For GeSn3Se4 (Pm), we want a band gap of 0.33 eV (within 0.01 eV) and ask which biaxial strain in the (001) plane gives it. Calculations with rev-vdW-DF2 in VASP 6.6.1 were used to find out. Only the settings -1, -0.5, 0, +0.5 and +1 % were possible for the runs.

The run at 0 % comes out at 0.47 eV. This is too high, and one run cannot tell us which way to go, so we tried +1 % next. It gives 0.57 eV. A linear estimate based on the last two runs gives about -1.40 %. We ran -1 %, as close to that as possible, and obtained 0.34 eV. That is within the tolerance, so the search stops here.

Here are all of the runs from this section, listed in the order they were carried out.

```
strain (%)	band gap (eV)
0	0.47
1	0.57
-1	0.34
```